We determine, with HSE06@PBE calculations in GPAW, the number of layers that brings the electron affinity of CdCl2 (R-3m) to 3.98 eV within 0.02 eV. Structural relaxation was done separately, with PBE+D3(BJ), before these calculations. Calculations are available only at 1, 2, 3 and 4 layers.

At 2 layers, the first run yields 3.86 eV. This is too low, and one run does not show in which direction to go, so a second run is made at 1 layer. It gives 3.65 eV. This step was in the wrong direction. Going to 4 layers, on the opposite side, gives 3.99 eV. With this result inside the tolerance, the search is complete after three runs.